Sought: the pressure that gives Au2P3 (C2/m) a density of 8.706 g/cm³, within 0.030 g/cm³. All runs were made with PBE in VASP. No settings other than 0, 1.5, 3, 4.5 and 6 GPa were considered in the calculations.

The value obtained in the first run, at 1.5 GPa, is 8.438 g/cm³. The next run used 3 GPa, which gave 8.581 g/cm³. This setting was chosen on the side indicated by physics, since pressure raises the density and the preceding value was too low. A linear estimate through the last two results gives about 4.3 GPa. The closest available setting, 4.5 GPa, is used next and yields 8.713 g/cm³. The deviation from the target is within the tolerance. The search was therefore closed.